# Tuning the mean nearest-neighbour distance of Li2TaNbO6 (R3) by biaxial strain in the (0001) plane

For Li2TaNbO6 (R3), we look for the biaxial strain in the (0001) plane that gives a mean nearest-neighbour distance of 1.9407 Å within 0.0010 Å, using PBE calculations in Quantum ESPRESSO 7.5. We restrict the calculations to the settings -1.5, -0.75, 0, +0.75 and +1.5 %, since the setup admits no others.

Starting at +0.75 %, we find 1.9466 Å.
So far the value is too high. We know that stretching a crystal usually moves its atoms apart. The next run therefore uses −0.75 % and returns 1.9341 Å.
A linear estimate from the last two runs places the target near +0.04 %. We run at 0 %, the closest setting available, and obtain 1.9402 Å.
The value falls within the tolerance. We stop the search.